You wanted to know what pressure brings the lattice parameter c of Ge2SnPb5C4 (P3m1) to 22.05 Å, give or take 0.01 Å. I ran PBEsol calculations in VASP to find out. The set-up only allows runs at 0, 0.5, 1 and 2 GPa, so I can't check any intermediate values.

I started at 0 GPa, which gave 22.21 Å.

So far the value had come out too high. As pressure usually shortens the lattice parameters, the sensible next step was 0.5 GPa, and that run gave 22.16 Å.

Fitting a straight line to the last two runs points to about 1.60 GPa. The run at 2 GPa, as close to that as the settings allow, gave 22.06 Å.

That falls within the tolerance, so no further runs were needed.

For reference, here are all the runs described above, in the order I did them.

```
pressure (GPa)  c (Å)
0               22.21
0.5             22.16
2               22.06
```